**Finding a crystal with a chosen density among crystals of the CsCl type**

Our search covers 15 crystals of the CsCl type. The target is a density of 8.88 g/cm³ with a tolerance of 0.40 g/cm³. Each step is one calculation with PBE in GPAW. Each candidate comes with a known mean atomic mass, as listed here.

| candidate | mean atomic mass (u) |
|---|---|
| TiW | 116 |
| TaFe | 118 |
| YMg | 57 |
| CsAu | 165 |
| NaIn | 69 |
| CdAu | 155 |
| NbFe | 74 |
| KCl | 37 |
| ZrV | 71 |
| YAu | 143 |
| VFe | 53 |
| AgAu | 152 |
| CoCu | 61 |
| AlIr | 110 |
| TiCo | 53 |

We can make use of earlier results for crystals of the CsCl type. In those, the mean atomic mass and the density mostly rise together, so a higher mean atomic mass points to a higher density. The first candidate is NaIn, which gives 4.23 g/cm³. Too low. To bring the value up, we move to a higher mean atomic mass. The next candidate is TaFe with 118 u, and it gives 13.59 g/cm³. The value is above the target. We therefore choose ZrV, which has a lower mean atomic mass of 71 u, and obtain 6.32 g/cm³. From the last two points, a straight line gives a mean atomic mass of about 88 u for the target. We pick NbFe, whose mean atomic mass of 74 u is nearest, and obtain 8.53 g/cm³. That is close enough to 8.88 g/cm³, and the search ends with this crystal.